Sought: the share of Zr replaced by V that gives ZrN (rock salt) a lattice parameter a of 4.5992 Å ± 0.0200 Å. Method: r2SCAN. Program: VASP. Calculations are available only at 0, 25, 50, 75 and 100 %.

The search begins at 100 % with a result of 4.1058 Å. The value from the first run, taken at the outermost setting, was too low. This left one side of the range open, and 50 % was tried next, with the result 4.4404 Å. A straight line through the last two runs reaches the target at about 26 %. The nearest available setting is 25 %, which gives 4.5263 Å. The straight line through the previous two results meets the target at roughly 4 %, so the next run is at 0 %, the closest setting available. It gives 4.5876 Å. The deviation from the target 4.5992 Å is within the tolerance, so the search stops here.